Crystals that contain indium screened for a given mean nearest-neighbour distance

This search went through 12 crystals that contain indium to find one with a mean nearest-neighbour distance of 2.26 Å, within 0.03 Å, with the mean nearest-neighbour distance obtained for each candidate in turn from MACE-MPA-0 calculations in MACE 0.3.16.

The mean atomic mass of each candidate was already known and is listed below.

```
candidate           mean atomic mass (u)
Al3InPd2 (Fmm2)                    68.10
Sc2InN3 (Immm)                     41.13
In3As2P (Pmm2)                     87.55
In5Sb2As3 (Imm2)                  104.24
InPbO2 (P4/mmm)                    88.50
In2Ni3Au (P6/mmm)                 100.45
MgIn3 (Cu3Au type)                 92.19
InAgPb2 (P-6m2)                   159.27
La2LuInO6 (R3)                     66.36
InHO2 (Pmn2_1)                     36.96
In2AgAu (P3m1)                    133.62
Y4Sc2AlInN8 (P1)                   43.71
```

Among crystals that contain indium, earlier results indicated that the mean nearest-neighbour distance was mostly larger where the mean atomic mass was higher. The search was guided by this.

First, In2Ni3Au was calculated, giving a mean nearest-neighbour distance of 2.63 Å. Since the value was too high, the next candidate had a lower mean atomic mass. This was Al3InPd2, with a mean atomic mass of 68.10 u, and it gave 2.65 Å. Al3InPd2 did not follow the rule of thumb, and its result ended further from the target. The mean atomic mass therefore did not fully decide the outcome, and we carried on. Because the last result was too high, InHO2, with a lower mean atomic mass of 36.96 u, was calculated next and gave 1.45 Å. The last two results, joined by a straight line, suggested a mean atomic mass of about 57.98 u. The next run was therefore for La2LuInO6, at 66.36 u, and gave 2.23 Å. This crystal met the requirement, and no further candidates were checked.